A target formation energy among crystals that contain zirconium

We search 11 crystals that contain zirconium for a formation energy of -0.6470 eV/atom within 0.0600 eV/atom, calculating each candidate separately with PET-MAD-S 1.6 in UPET 0.3.1. From earlier calculations, the mean nearest-neighbour distance of every candidate is known:

\begin{tabular}{lrr}
\hline
candidate & structure & mean nearest-neighbour distance (Å) \\
\hline
ZrCd3 & Cu3Au type & 3.099 \\
ZrVSi2 & Pmmm & 2.653 \\
ZrHfIn3Au3 & Fmm2 & 2.989 \\
Zr3Hf5Si8 & Pm & 2.568 \\
ZrTaSi2Ge2 & C2 & 2.633 \\
ZrTi2NbN4 & P2/m & 2.159 \\
Zr3Ta5Si8 & Pm & 2.513 \\
Zr4AgAu & P4/mmm & 3.000 \\
Zr3HfNb4N8 & P-6m2 & 2.233 \\
Zr2NbCN2 & Imm2 & 2.254 \\
Zr3Si3N8 & Pm & 1.824 \\
\hline
\end{tabular}

This trend holds for crystals that contain zirconium in earlier results: as the mean nearest-neighbour distance gets larger, the formation energy mostly gets higher. It guides which candidate comes next.

1. ZrHfIn3Au3 comes first and gives a formation energy of -0.3472 eV/atom.
2. Since the value is too high, we move to a smaller mean nearest-neighbour distance and calculate ZrVSi2 (2.653 Å), which yields -0.3103 eV/atom.
3. Contrary to the rule of thumb, ZrVSi2 moves the result away from the target, so the mean nearest-neighbour distance does not tell the whole story. To bring the value down, the next candidate is Zr3Ta5Si8, with a smaller mean nearest-neighbour distance of 2.513 Å. It gives -0.6691 eV/atom.

With this result inside the tolerance, the search is complete.